Which of 11 crystals that contain nickel has a volume per atom of 12.719 Å³, within 0.200 Å³? We calculate the volume per atom with CHGNet 0.3.0 in the chgnet package, one candidate at a time.

Each candidate comes with a known mean atomic mass, listed here:

```
candidate           mean atomic mass (u)
CoNiAs2 (Pnnm)                        67
Zr2Ni (I4/mcm)                        80
BeNi (CsCl type)                      34
Co2NiSi6 (Immm)                       38
Ni3IrSi2Ge2 (I4mm)                    71
NaNiO2 (R-3m)                         28
Ni2CuO4 (spinel)                      35
FeNi4 (C2/m)                          58
ScNi (CsCl type)                      52
Co3Ni4Pd8Pt (R3m)                     91
NiCu (P-3m1)                          61
```

Among crystals that contain nickel, a higher mean atomic mass mostly goes with a larger volume per atom, according to earlier results. That helps us pick the next candidate.

Our first calculation is for BeNi. It gives 8.811 Å³. That is too low. So next we pick a crystal with a higher mean atomic mass: NiCu, at 61 u. It gives 11.236 Å³. From the last two results, a straight line points to a mean atomic mass of roughly 78 u. We take Zr2Ni, with 80 u, as the closest. It gives 18.638 Å³. Draw a straight line through the last two results. It reaches the target near a mean atomic mass of 65 u. The closest remaining candidate is CoNiAs2 (67 u), and it gives 14.155 Å³. So far the results point to a window. The wanted crystal should have its mean atomic mass between 61 u and 67 u. That follows from the data and from the rule we searched by. But no untried candidate sits in that window, so the search closes empty. Closest so far: CoNiAs2, with 14.155 Å³.